**ZnTe (zinc blende) and the strain along [111] under uniaxial stress needed for a target band gap**

This search asks which strain along [111] under uniaxial stress gives ZnTe (zinc blende) a band gap of 4.71 eV, to within 0.01 eV. Each step is a CAM-B3LYP calculation in VASP. We take the structures as relaxed with r2SCAN and do not relax them again. We can compute the crystal only at 0, +0.5, +1 and +1.5 %.

Starting at 0 %, we get 4.74 eV.
No setting lies past the first one, and that first run gives a value that is too high. The search therefore turns to the remaining side and tries +1 %, which produces 4.68 eV.
Drawing a straight line through the two latest points puts the target near +0.50 %. At +0.5 %, the nearest setting we can use, the value is 4.71 eV.
At +0.5 %, the result of 4.71 eV lies within the tolerance, and the search ends after three runs.